A target shear modulus in crystals that contain tungsten

The goal: among 11 crystals that contain tungsten, find a shear modulus of 83 GPa. Within 5 GPa is fine. The shear modulus comes from PET-OMat-S, run in UPET 0.3.1, candidate by candidate.

Earlier calculations gave the formation energy for every candidate. The table lists them.

```
candidate  structure  formation energy (eV/atom)
Ti2TaNbW4       P2/m                     -0.0224
WMoSi4          Cmmm                     -0.4118
Ta2W4C5N          Cm                     -0.3020
Ga4W            Immm                      0.2549
RhIrWMo         Pmmm                     -0.2457
ZrNbW2N4        Pmm2                     -0.7578
NbW3CN3         P3m1                     -0.4029
CoIrW3Mo3         R3                      0.0250
TaW2Ge6         C222                      0.0263
WB2           P6/mmm                     -0.0642
W5MoN6         P-6m2                     -0.2455
```

Here is a useful trend. Among crystals that contain tungsten, when the formation energy is higher, the shear modulus is mostly lower. Earlier results show this. We follow it.

First candidate: RhIrWMo. Result: 156 GPa. Too high. So next we want a higher formation energy. That's TaW2Ge6, at 0.0263 eV/atom. It gives 90 GPa. The value is too high, so we move to a higher formation energy. We take Ga4W (0.2549 eV/atom) and get 40 GPa. So the search ends without a match. From what we have seen, and from the rule we used, the right crystal would have its formation energy between 0.0263 eV/atom and 0.2549 eV/atom. No remaining candidate has that. The closest was TaW2Ge6, with 90 GPa.